The density of states near the Fermi level across crystals that contain nickel and how to hit a target

The aim here is to find, among 10 crystals that contain nickel, one with a density of states near the Fermi level of 0.801 states/eV per atom to within 0.040 states/eV per atom. Each candidate is calculated in turn using TPSS in VASP. Below we list the mean atomic mass, which is already available for all candidates.

```
candidate,structure,mean atomic mass (u)
NiIr5,P-6m2,170.0
CoNiIrSi6,I4mm,53.2
CoNiSi2,Pmm2,43.4
NiAu,CsCl type,127.8
NiPt2,fluorite,149.6
Mn2CoNi,P4/mmm,56.9
Ga3Ni5,Cmmm,62.8
In2Ni3Se2,R-3m,80.5
NiSb,zinc blende,90.2
FeNiP,P-62m,48.5
```

Looking at earlier results for crystals that contain nickel, a higher mean atomic mass usually comes with a higher density of states near the Fermi level. The search makes use of this.

1. We begin with In2Ni3Se2, whose density of states near the Fermi level comes out as 0.538 states/eV per atom.
2. That is too low, so we turn to a crystal with a higher mean atomic mass: NiAu, whose mean atomic mass is 127.8 u. It gives 1.285 states/eV per atom.
3. A straight line through the last two results puts the target at a mean atomic mass of about 97.2 u. Of the remaining candidates, NiSb (90.2 u) comes closest, and it gives 0.816 states/eV per atom.

That makes it the crystal the search was after, and it ends after three runs.